Target: a lattice parameter a of 3.919 Å for SrCdF4 (R-3m), with a tolerance of 0.008 Å. We vary the pressure and calculate each case with MACE-MPA-0 in MACE. Only 0, 4, 8 and 12 GPa are possible settings for a run here.

Run one, at 0 GPa: 4.042 Å. So far the result is too high. The physics helps here: pressure usually shortens the lattice parameters. Following that, we run 4 GPa and obtain 3.977 Å.

A linear estimate through the last two runs points to about 7.6 GPa. We run the nearest setting, 8 GPa, and obtain 3.924 Å. This is close enough to 3.919 Å, within the tolerance. The search ends after three runs.